The target is a Fermi velocity of 6.3 ×10⁵ m/s, within 0.4 ×10⁵ m/s. The candidates are 9 crystals with the Heusler structure that contain tin. Each is calculated in turn with r2SCAN in VASP. The geometry of each crystal was first relaxed with PBE. The following table shows the mean atomic mass for each candidate. These values are known in advance.

| candidate | mean atomic mass (u) |
|---|---|
| LiPd2Sn | 85 |
| VNi2Sn | 72 |
| Ag2AuSn | 133 |
| Cu2AuSn | 111 |
| CoAg2Sn | 98 |
| VCo2Sn | 72 |
| Ni2AuSn | 108 |
| AuPt2Sn | 176 |
| Mn2WSn | 103 |

Earlier results for crystals with the Heusler structure that contain tin show a pattern. Those with a higher mean atomic mass mostly have a higher Fermi velocity. This guides the choice.

1. The search begins with Mn2WSn. It gives 3.0 ×10⁵ m/s.
2. The result lies below the target. So we move to a higher mean atomic mass. Cu2AuSn, with 111 u, gives 11.4 ×10⁵ m/s.
3. A straight line through the last two results puts the target at a mean atomic mass of about 106 u. Among those left, Ni2AuSn comes nearest, at 108 u. It gives 6.8 ×10⁵ m/s.

The search is complete, with no crystal found. The bounds on the mean atomic mass are 103 u and 108 u. They come from the results so far together with the guiding rule. Every untried candidate lies outside them. The closest result belongs to Ni2AuSn, at 6.8 ×10⁵ m/s.